We have 15 crystals of space group P4/mmm that contain oxygen. We look for one with a density of states near the Fermi level of 0.204 states/eV per atom, within 0.020 states/eV per atom. Each candidate is calculated separately with PBE+U, using GPAW. The atomic positions and cells had already been relaxed with PBEsol.

Each candidate comes with a known mean atomic mass, shown in the table.

```json
[
  {"candidate": "SrGaCO2", "mean atomic mass (u)": 40.3},
  {"candidate": "V2GaAgO6", "mean atomic mass (u)": 37.5},
  {"candidate": "Ba2TaFeO6", "mean atomic mass (u)": 60.7},
  {"candidate": "SrFeCO2", "mean atomic mass (u)": 37.5},
  {"candidate": "Sr2FeCoO6", "mean atomic mass (u)": 38.6},
  {"candidate": "NbFePb2O6", "mean atomic mass (u)": 65.9},
  {"candidate": "Sr2MnCoO6", "mean atomic mass (u)": 38.5},
  {"candidate": "ZrCo2PbO6", "mean atomic mass (u)": 51.2},
  {"candidate": "La2TiFeO6", "mean atomic mass (u)": 47.8},
  {"candidate": "V2InAgO6", "mean atomic mass (u)": 42.1},
  {"candidate": "Sr2FeNiO6", "mean atomic mass (u)": 38.6},
  {"candidate": "La2VCoO6", "mean atomic mass (u)": 48.4},
  {"candidate": "La2AlRuO6", "mean atomic mass (u)": 50.2},
  {"candidate": "La2AlFeO6", "mean atomic mass (u)": 45.7},
  {"candidate": "SrFeNO2", "mean atomic mass (u)": 37.9}
]
```

To choose, we look at earlier results for crystals of space group P4/mmm that contain oxygen. There, a lower density of states near the Fermi level mostly goes with a higher mean atomic mass.

For La2AlFeO6, the first candidate, we get 0.031 states/eV per atom.

The value is below the target. The next candidate should have a lower mean atomic mass. We take SrFeCO2, whose mean atomic mass is 37.5 u. The result is 0.195 states/eV per atom.

The search ends here, since this crystal is the one we looked for.